**Which of the crystals that contain aluminium has the wanted Young's modulus**

This section searches 15 crystals that contain aluminium for one with a Young's modulus of 97.86 GPa. A deviation of 7.00 GPa is allowed. Each candidate is calculated separately with MACE-MPA-0 in MACE. We begin with known values. The following table gives the formation energy of each candidate from earlier calculations.

```json
[
  {"candidate": "YAlGaBiO6", "structure": "R3", "formation energy (eV/atom)": -2.52},
  {"candidate": "MgAlIn3CdO8", "structure": "R3m", "formation energy (eV/atom)": -2.03},
  {"candidate": "SrAl2PbO6", "structure": "P4/mmm", "formation energy (eV/atom)": -2.37},
  {"candidate": "Al5Ag", "structure": "P2/m", "formation energy (eV/atom)": 0.00},
  {"candidate": "AlSbAsN", "structure": "P3m1", "formation energy (eV/atom)": -0.05},
  {"candidate": "Nb2AlGa5", "structure": "Cmmm", "formation energy (eV/atom)": -0.33},
  {"candidate": "Al2Ni2Cu3Ag3", "structure": "Pm", "formation energy (eV/atom)": 0.08},
  {"candidate": "Ti4CrAlN2", "structure": "P-6m2", "formation energy (eV/atom)": -0.99},
  {"candidate": "Zn3AlInPt3", "structure": "Amm2", "formation energy (eV/atom)": -0.45},
  {"candidate": "TiAlNiAg", "structure": "P4mm", "formation energy (eV/atom)": -0.29},
  {"candidate": "Sr4TaNbAl2O12", "structure": "I4/mmm", "formation energy (eV/atom)": -3.11},
  {"candidate": "LaSc2AlO6", "structure": "R3", "formation energy (eV/atom)": -3.42},
  {"candidate": "AlNi2AgTe4", "structure": "I-42m", "formation energy (eV/atom)": -0.18},
  {"candidate": "AlIn3O6", "structure": "R32", "formation energy (eV/atom)": -2.04},
  {"candidate": "Al3Sb2As", "structure": "Cmcm", "formation energy (eV/atom)": -0.05}
]
```

The choice of candidate follows earlier results. For crystals that contain aluminium, the Young's modulus mostly falls as the formation energy rises.

The first candidate is TiAlNiAg. Its Young's modulus comes out as 130.63 GPa. The last result is above the target. So I looked for a higher formation energy. Al2Ni2Cu3Ag3 has a formation energy of 0.08 eV/atom and gives 101.23 GPa. The result lies within the tolerance. This crystal is the answer, found after two runs.